The aim is to find the thickness of a film with (11-20) faces at which the mean nearest-neighbour distance of SrLa (WC type) reaches 3.648 Å, within 0.010 Å. Calculations with PET-MAD-S 1.6 in UPET are used to answer this. Runs can be carried out at 5.8, 7.7, 9.6 and 11.6 Å, and at no other settings.

A first calculation is made at 9.6 Å and gives 3.503 Å. Because the value falls short of the target and one run gives no direction, the next calculation is made at 5.8 Å, with the result 3.706 Å. The runs at 5.8 Å and 9.6 Å fall on either side of the target. A run at 7.7 Å, between them, gives 3.641 Å. Since the target of 3.648 Å is met within the tolerance, the search stops here.